### NaH (rock salt): choosing the pressure to reach a target Poisson's ratio

Using PBEsol in VASP, we look for the pressure at which the Poisson's ratio of NaH (rock salt) equals 0.2344 to within 0.0050. Keep in mind that calculations can be run only at 0, 3, 6 and 12 GPa, so the answer has to be one of these settings.

The first run, at 0 GPa, gives 0.1697.

Since the first run, at the very edge of the range, fell short of the target, the search could only move one way. The run at 6 GPa followed and returned 0.2363.

The result lies within the tolerance, which completes the search after two runs.